# Looking among crystals that contain nitrogen for one with a given minimum direct gap

Out of 10 crystals that contain nitrogen, which one has a minimum direct gap of 2.961 eV within 0.200 eV? Candidates are calculated one at a time with r2SCAN in GPAW to answer this. These calculations start from structures that had already been relaxed with PBEsol. The mean atomic mass, known beforehand for all candidates, is given in the table below.

| candidate | structure | mean atomic mass (u) |
|---|---|---|
| BN | wurtzite | 12.41 |
| ScAlBN3 | P3m1 | 20.79 |
| Ga2PN | Cm | 46.11 |
| Si2GeN4 | R3m | 26.40 |
| YScN2 | P3m1 | 40.47 |
| Si3N4 | Fd-3m | 20.04 |
| ScGaN2 | R3m | 35.67 |
| GaAlN2 | Cm | 31.18 |
| Al4Ga2As5N | P3m1 | 53.00 |
| ScGaInBN4 | P2/m | 37.04 |

The choice of candidates is guided by earlier results for crystals that contain nitrogen, in which a higher mean atomic mass has mostly gone together with a smaller minimum direct gap.

For the first candidate, BN, the calculated minimum direct gap is 8.998 eV.

The result is too high, so a crystal whose mean atomic mass is higher comes next. That is YScN2 (40.47 u), which gives 2.197 eV.

A straight line through the last two results puts the target at a mean atomic mass of about 37.32 u. Of the remaining candidates, ScGaInBN4 comes closest at 37.04 u, and it gives 2.078 eV.

For ScGaInBN4 the value went the wrong way despite the rule of thumb, which shows that the mean atomic mass alone does not decide the outcome. Even so, the search goes on. As the result lies below the target, the search continues with GaAlN2, where the mean atomic mass is lower at 31.18 u, and obtains 3.645 eV.

Following a linear estimate based on the last two results, a mean atomic mass near 33.74 u should hit the target. Among the candidates left, ScGaN2 (35.67 u) is nearest and gives 2.828 eV.

Since this meets the target value 2.961 eV, the search is finished.